# Search for the share of As replaced by P that gives InAs (zinc blende) a target volume per atom

The question is at which share of As replaced by P the volume per atom of InAs (zinc blende) reaches 27.524 Å³, within 0.100 Å³. Calculations with PET-OMAD-S in UPET answer it. Only the settings 0, 25, 50, 75 and 100 % are available for runs.

The search starts at 100 %. The result is 25.424 Å³. Run 1 used the outermost setting. The value was below the target. Settings past this end do not exist. The search therefore continues inward with 50 %. This run gives 26.784 Å³.

A linear estimate from the last two runs gives about 23 %. The closest setting available is 25 %. The run there gives 27.522 Å³. The tolerance is met. The search concludes with three runs in total.